# Finding a crystal with the required electron affinity among films that contain fluorine

We seek, among 14 films that contain fluorine, one with an electron affinity of 1.4 eV (tolerance 0.2 eV). Candidates are calculated one by one with PBE0@PBE in GPAW. Structural relaxation had been carried out beforehand with PBEsol.

For reference, earlier calculations provide the band gap of every candidate:

| candidate | crystal structure | film | band gap (eV) |
|---|---|---|---|
| LiSbBr2F2(100) | Pmn2_1 | 3.9 Å | 4.84 |
| CsReN2F2(001) | C2/c | 12.2 Å | 3.19 |
| NaMgF3(100) | Pnma | 11.0 Å | 8.88 |
| CdF2(110) | fluorite | 9.5 Å | 5.77 |
| SrF2(001) | Pnma | 3.7 Å | 9.75 |
| Si3F(111) | – | 9 Å, H-capped, F at the surface | 2.15 |
| Ca2PbF6(10-10) | P-3m1 | 10.3 Å | 6.78 |
| CaZnF4(010) | Cmmm | 3.5 Å | 6.70 |
| ZnCdF4(100) | Cmmm | 13.9 Å | 5.38 |
| BaCaF4(11-20) | R-3m | 4.1 Å | 8.45 |
| K2SiF6(110) | Fm-3m | 8.6 Å | 9.66 |
| SrCaF4(101) | P4/mmm | 12.9 Å | 9.23 |
| Al4N3F3(100) | C2 | 8.1 Å | 3.53 |
| BaLiTeF(100) | P4/nmm | 4.5 Å | 3.65 |

Earlier results for films that contain fluorine show that those with a larger band gap mostly have a smaller electron affinity. This guides the choice. The first candidate is Si3F(111). Its electron affinity comes out at 5.1 eV. Too high, so BaCaF4(11-20) is tried next, with its larger band gap of 8.45 eV. Result: 0.6 eV. Linearly, the target corresponds to a band gap of about 7.33 eV. Among the remaining crystals, Ca2PbF6(10-10), with 6.78 eV, is nearest. It gives 1.3 eV. That is close enough to the target, so this crystal is the answer.